## Search for the biaxial strain in the (11-20) plane that sets the minimum direct gap of Mg3SeS2 (P-3m1)

For Mg3SeS2 (P-3m1), the biaxial strain in the (11-20) plane is sought at which the minimum direct gap equals 2.983 eV to within 0.010 eV. Each run uses LDA in VASP 6.6.1. The available settings are limited to -2, -1, 0, +1 and +2 %.

At +1 %, the first run yields 2.716 eV. Being below the target, this result alone does not show which way to move. A run at 0 % gives 2.905 eV. Moving further in the same direction, to -2 %, gives 3.016 eV. From a linear estimate through the last two points, the target lies at about -1.4 %. The run at the nearest available setting, -1 %, gives 2.980 eV. This run is within the tolerance, and the search concludes after four runs.